Among 12 crystals of space group R32, we look for one with a longitudinal speed of sound of 6.5 km/s, to within 0.1 km/s. Candidates are calculated one after another with PBEsol in the unnamed plane-wave code. Earlier calculations give the mean nearest-neighbour distance of each candidate:

| candidate | mean nearest-neighbour distance (Å) |
|---|---|
| TaW2N3 | 2.19 |
| VW2N3 | 2.12 |
| YAlO3 | 2.01 |
| Ti3Ta3Al2 | 2.62 |
| MgSnO3 | 2.05 |
| AlGaO3 | 1.90 |
| Ti3Al2Mo3 | 2.55 |
| InPd5 | 2.76 |
| W5Mo3 | 2.58 |
| Nb3W5 | 2.62 |
| TaMo2N3 | 2.18 |
| Ta3Al2W3 | 2.59 |

Earlier results for crystals of space group R32 show that those with a larger mean nearest-neighbour distance mostly have a lower longitudinal speed of sound. This guides the choice of the next candidate.

We start with W5Mo3 and obtain 5.4 km/s. The result is too low. With a smaller mean nearest-neighbour distance of 2.19 Å, TaW2N3 is next and gives 6.4 km/s. This crystal is the one sought, and the search ends.